The task was to find, by calculation with r2SCAN+SOC in the unnamed code, the strain along [0001] under uniaxial stress at which NiBi (NiAs type) has a volume per atom of 19.327 Å³ within 0.010 Å³. I should say that runs are possible at -2, -1, 0, +1 and +2 % and at nothing in between.

At -2 %, the first calculation gave 19.173 Å³. Up to now the value is too low. It is known that stretching a crystal usually gives it more volume. Following that, the search moves on to 0 %, where the result is 19.278 Å³. Going by a straight line through the last two points, the target should be reached near +0.9 %. The nearest available setting, +1 %, gave 19.326 Å³. This result is close enough to 19.327 Å³, so no further runs are needed. The search took three runs in total.